At which share of Pt replaced by Ni does Pt4Si3Ge (Pm) have a volume per atom of 13.4 Å³, within 0.2 Å³? Calculations with SevenNet-0 in SevenNet provide the answer. The calculations can only be run at the following settings: 0, 25, 50, 75 and 100 %.

We start at 50 % and obtain 14.1 Å³. This value lies above the target. One run alone does not tell us in which direction to go, so we try 25 % next and obtain 14.9 Å³. From a straight line through the two latest points, the target should lie near 72 %. The closest setting available, 75 %, yields 13.4 Å³. With this value inside the tolerance, the search is complete after three runs.